**A target density among crystals that contain silicon**

The aim was to find, among 16 crystals that contain silicon, one whose density is 5.6 g/cm³ to within 0.3 g/cm³, calculating candidates one after another with PET-MAD-S 1.6 in UPET 0.3.1.

The mean atomic mass, already known for every candidate, is listed below.

```
candidate     structure  mean atomic mass (u)
TiSi3O8            C222                    22
CoIrRu2Si8          R3m                    56
Nb8Ni2SiSn         P422                    84
Os2Si3             Pbcn                    93
W2SiB             P-6m2                   102
SiGe2Sn           P-4m2                    73
ZrTi2WSi8          Amm2                    50
InSi        zinc blende                    71
Ti4Si7Ge             C2                    38
WSi3C4             P3m1                    40
Ti2MoSiC2        P6_3mc                    41
HfNbSi4            Amm2                    64
Si3N4             I-43d                    20
W2MoSi3Ge3           C2                    85
SiGe3             P-4m2                    61
Ba3SrSi4N8           Cm                    45
```

The choice is guided by earlier results for crystals that contain silicon, in which a higher mean atomic mass mostly came with a higher density.

For Ba3SrSi4N8, the first candidate, the density is 5.0 g/cm³. Too low, so a higher mean atomic mass was needed next. ZrTi2WSi8, with a mean atomic mass of 50 u, yields 5.6 g/cm³. With this the target of 5.6 g/cm³ is met within the tolerance, and this crystal is the answer.